This search looks for the pressure that brings the lattice parameter a of AlGaInP3 (Cm) to 13.03 Å, to within 0.01 Å, using PBEsol+D3(BJ) calculations in SIESTA. Only the settings 0, 1, 2 and 4 GPa are supported for runs.

The first run, at 2 GPa, gives 12.97 Å. The current value is too low. Since pressure usually shortens the lattice parameters, the next run uses 1 GPa, which gives 13.02 Å. This is within the tolerance of the target, and the search ends after two runs.